This search aimed to find the biaxial strain in the (0001) plane that brings the band gap of CsNaCl2 (R-3m) to 4.67 eV, within 0.01 eV. All runs used PW91 in FLEUR. All calculations started from structures that had been relaxed with PBE. Runs were only possible at -1.5, 0, +1.5 and +3 %.

The search began at 0 %. The result was 4.63 eV. The value was below the target. Since the direction was not yet known, we tried +1.5 % next and got 4.58 eV.

A straight line through the last two runs reached the target at about -1.2 %. The nearest available setting was -1.5 %, which gave 4.66 eV. The value was within the tolerance, so we stopped after three runs.